**Screening crystals of two elements by minimum direct gap**

Which of 11 crystals of two elements has a minimum direct gap of 1.2 eV, to within 0.2 eV? We calculate the minimum direct gap one candidate at a time with r2SCAN in the unnamed plane-wave code. The crystal structures were relaxed beforehand with PBEsol. Each candidate's mean atomic mass is available in advance, as listed below.

| candidate | structure | mean atomic mass (u) |
|---|---|---|
| Ge3N4 | I-43d | 39.13 |
| Sb2Se3 | P6_1 | 96.09 |
| CaF2 | fluorite | 26.02 |
| Y2O3 | P-3m1 | 45.16 |
| GeO2 | rutile | 34.88 |
| SiO2 | rutile | 20.03 |
| Cu2O | Pn-3m | 47.70 |
| SnO2 | Pbca | 50.24 |
| HfSe2 | P2_1/c | 112.14 |
| Hf3N4 | I-43d | 84.50 |
| ZrO2 | P4_2/nmc | 41.07 |

The choice is guided by a trend seen in earlier results for crystals of two elements: a higher mean atomic mass mostly means a smaller minimum direct gap.

The search begins with SiO2. Its calculated minimum direct gap is 6.4 eV. Too high, so we pick a higher mean atomic mass. For Hf3N4, with 84.50 u, we get 2.3 eV. A straight line through the last two points reaches the target at a mean atomic mass near 101.80 u. The best match left is Sb2Se3, with a mean atomic mass of 96.09 u, which gives 1.2 eV. This crystal is the one we were looking for.